Of 14 crystals of space group R-3m, the aim was to identify one with a Debye temperature of 407.74 K, to within 30.00 K. The Debye temperature was obtained with PBEsol in VASP, candidate by candidate.

The table below lists the mean nearest-neighbour distance of the candidates, as obtained in earlier calculations.

| candidate | mean nearest-neighbour distance (Å) |
|---|---|
| Hf2Al3Pd | 2.719 |
| MgZnO2 | 2.111 |
| NaBiS2 | 2.841 |
| Ta2VB6 | 1.954 |
| ScTi2B6 | 1.969 |
| K4SeS | 3.204 |
| CrB3 | 1.825 |
| CdSnS2 | 2.763 |
| ZrNiSi4 | 2.373 |
| RbYS2 | 2.877 |
| ScZr2B6 | 2.046 |
| Hf2Al3Ir | 2.715 |
| B6Sb | 1.811 |
| GaIn3H12 | 1.841 |

Earlier results for crystals of space group R-3m showed that those with a larger mean nearest-neighbour distance mostly had a lower Debye temperature, and this guided the choice of candidates. The first candidate was MgZnO2, whose Debye temperature came out as 630.80 K. To bring the value down, the search moved to a larger mean nearest-neighbour distance: ZrNiSi4, with 2.373 Å, gave 533.49 K. A linear estimate from the last two results put the target near a mean nearest-neighbour distance of 2.712 Å. The closest remaining candidate was Hf2Al3Ir (2.715 Å), which gave 398.70 K. It was thus the crystal the search had aimed at, and no further candidates were examined.